This search aims to find the biaxial strain in the (001) plane at which Si3Ge3N8 (Pm) attains a band gap of 3.10 eV, to within 0.01 eV, using PBE calculations in GPAW 26.7.0. Only the settings -3, -2, -1 and 0 % were available for the calculations, and any answer must be drawn from them.

A first calculation at 0 % gives 2.97 eV.
With the first run at a limit of the range and its value too low, the search could move in one direction only. It turned next to -1 %, and the result was 3.10 eV.
That is close enough to the target of 3.10 eV, and the search is complete after two runs.